Our candidates are 12 crystals that contain sodium. The goal is a maximum zone-centre phonon frequency without LO shift of 151.7 cm⁻¹, within 20.0 cm⁻¹. Each calculation uses PBEsol in VASP 6.6.1 and covers one crystal.

First, the bulk modulus of every candidate. Earlier calculations give these values:

```
candidate	structure	bulk modulus (GPa)
KNaHgTe2	P-4m2	24
NaSn3	Cu3Au type	44
NaCo2AgO4	C2/m	159
Na3BrCl2	P-6m2	24
Na4Mg2SeS3	Fmm2	27
NaAg2	cubic Laves	58
NaLaTa2O6	Fm-3m	211
BaNa2BrN	P4/mmm	30
KNaI2	R-3m	14
NaAgHgTe2	P-4m2	39
NaSrSb	P-62m	31
NaInO	P4/mmm	52
```

We can lean on earlier results for crystals that contain sodium. In those, crystals with a higher bulk modulus mostly had a higher maximum zone-centre phonon frequency without LO shift. The choice follows this trend.

First candidate: NaInO. Its maximum zone-centre phonon frequency without LO shift is 292.0 cm⁻¹. This is too high, so we go to a crystal with a lower bulk modulus. That is KNaHgTe2, with 24 GPa. Its result is 158.2 cm⁻¹. It meets the target within the tolerance. We have found our crystal.